**Tuning the minimum direct gap of MgZnO2 (Pmmn) by strain along [001] under uniaxial stress**

The aim is to find the strain along [001] under uniaxial stress at which MgZnO2 (Pmmn) has a minimum direct gap of 2.851 eV to within 0.007 eV. Each run is an r2SCAN calculation in VASP. Only 0, +1.2, +2.4 and +3.6 % can be used as settings for the runs.

Starting from 0 % gives 2.938 eV.

Too high a value from the first run, made at the outermost setting, leaves one side to search. Running +2.4 % next yields 2.856 eV.

With 2.856 eV at +2.4 %, the target of 2.851 eV is reached in two runs.